The aim is to find which of 14 crystals of space group R3m has a density of 4.774 g/cm³, within 0.060 g/cm³. The density is calculated with GFN1-xTB in tblite, one candidate at a time. For all candidates, the mean atomic mass is known beforehand:

| candidate | mean atomic mass (u) |
|---|---|
| Ga7Sb2As4P | 75.87 |
| Ga7As3P4 | 59.77 |
| Al5B2As5P2 | 42.36 |
| Ga3AlAs4 | 66.98 |
| NbMoS4 | 52.85 |
| Ga4InAs5 | 76.83 |
| AlB4As2P3 | 31.30 |
| HfTi3CN3 | 47.02 |
| Al4InAs2P3 | 46.55 |
| Al2GaIn4P7 | 57.13 |
| In8As5P3 | 86.63 |
| SiGe5Sn2 | 78.58 |
| Al3BAs4 | 48.93 |
| Ga7SbAs6 | 75.67 |

In crystals of space group R3m, earlier results link a higher mean atomic mass mostly to a higher density. This trend guides which candidate comes next.

First, In8As5P3 is calculated: 5.239 g/cm³.

The result is too high. Next is SiGe5Sn2, whose mean atomic mass is lower (78.58 u), giving 5.026 g/cm³.

Linear estimation from the last two results suggests a mean atomic mass near 69.06 u. Among the remaining crystals, Ga3AlAs4 with 66.98 u is closest and gives 4.746 g/cm³.

With the target of 4.774 g/cm³ met within tolerance, this crystal ends the search. In total, three runs were made.